Crystals of space group R3m: picking one by its minimum direct gap

We search 13 crystals of space group R3m for a minimum direct gap of 3.543 eV, within 0.100 eV, calculating one candidate at a time with r2SCAN in GPAW 26.7.0. The geometry comes from another method: we relax each crystal structure with PBEsol before computing anything else. We start with what we have, the mean atomic mass of every candidate:

```
candidate   mean atomic mass (u)
Cd2TeSe                    107.8
Si2GeN4                     26.4
HfTiPb2O6                   73.7
Cu3TeS3Cl                   56.2
MgHgSe2                     95.7
GaInSbAs                    95.3
GaAlAs2                     61.6
MgCdSe2                     73.7
KNbO3                       36.0
NaPTeSe                     65.1
ScGaO3                      32.5
Rb2TeI3Cl3                  87.3
MgZnSe2                     61.9
```

If we look at earlier results for crystals of space group R3m, a higher mean atomic mass mostly comes with a smaller minimum direct gap. We choose the next candidate with that in mind.

We begin with Cd2TeSe and get 0.684 eV. Since we're below the target, we try KNbO3, with its lower mean atomic mass of 36.0 u. It gives 3.498 eV. So this is the crystal we are looking for, and we stop after two runs.